Searching crystals of three elements for a given minimum direct gap

Which of 10 crystals of three elements has a minimum direct gap of 2.8 eV, within 0.1 eV? I calculate the minimum direct gap with PBE in GPAW, one candidate at a time. All calculations start from structures relaxed with another method, PBEsol. For each candidate I already have the mean atomic mass, shown in the table below.

| candidate | mean atomic mass (u) |
|---|---|
| ZnCd2Te3 (Imm2) | 112.17 |
| Zn2NCl (Pna2_1) | 45.05 |
| W3MoO12 (I4mm) | 52.47 |
| Zn3CdS4 (Amm2) | 54.60 |
| Sc2CdO4 (R3m) | 38.05 |
| MgNb2O6 (P4_2/mnm) | 34.01 |
| GeSn3O8 (R-3) | 46.40 |
| Zn4Se3S (Cm) | 66.31 |
| ScAlO3 (I4/mcm) | 23.99 |
| TlSnF3 (cubic perovskite) | 76.02 |

To pick candidates, I rely on what earlier results show for crystals of three elements: those with a higher mean atomic mass mostly have a smaller minimum direct gap.

For Zn4Se3S, the first candidate, I get a minimum direct gap of 1.5 eV. This is too low, so I take a crystal with a lower mean atomic mass next: MgNb2O6, whose mean atomic mass is 34.01 u. It gives 2.3 eV. The result is below the target. I therefore choose ScAlO3, with a lower mean atomic mass of 23.99 u, and get 2.8 eV. It matches the target of 2.8 eV within the tolerance, so this is the crystal I was looking for.